**Search over pressure for a target mean nearest-neighbour distance in HSeC2 (C2/c)**

This search looks for the pressure that brings the mean nearest-neighbour distance of HSeC2 (C2/c) to 1.352 Å within 0.001 Å. All runs use r2SCAN+D3(BJ) in the unnamed code. Runs are possible at 0, 2, 4, 6 and 8 GPa only, so the answer has to be one of these settings.

Starting at 0 GPa, the calculation gives 1.360 Å. With the value too high, the choice of the next setting follows from the fact that pressure usually brings the atoms closer together. It is 2 GPa, with a result of 1.357 Å.

Drawing a straight line through the last two results puts the target at about 5.3 GPa. Of the available settings, 6 GPa is nearest, and it gives 1.352 Å. This is within the tolerance, and the search ends after three runs.